Which share of O replaced by N gives MgZn2CdO4 (Pm) a lattice parameter b of 3.2875 Å, within 0.0030 Å? This is determined with PBEsol in VASP 6.6.1. The settings open to calculation are 0, 6.25, 12.5 and 25 %, and no others.

The first run, at 12.5 %, gives 3.2788 Å. The result lies below the target, and a single run gives no direction. The run at 6.25 % gives 3.2860 Å. This is within the tolerance. The search is complete after two runs.